Searching over the biaxial strain in the (001) plane for a wanted minimum direct gap in W2Mo2SeS7 (Pm)

We look for the biaxial strain in the (001) plane that brings the minimum direct gap of W2Mo2SeS7 (Pm) to 1.38 eV (tolerance 0.01 eV), calculating with rev-vdW-DF2 in CP2K 2026.2. The geometries used here had been relaxed with PBE+D3(BJ) first. The choice is limited to -1.5, -1, -0.5 and 0 %. Settings in between can't be run.

A first run at 0 % comes out at 1.43 eV. Too high on the first run, at the edge of the range. Only one direction is left to search. With -0.5 %, the result is 1.40 eV. The last two runs, joined by a straight line, point to about -0.83 %. So the next run is at -1 %, the nearest setting available, and it gives 1.38 eV. Close enough to the target of 1.38 eV. The search ends after three runs.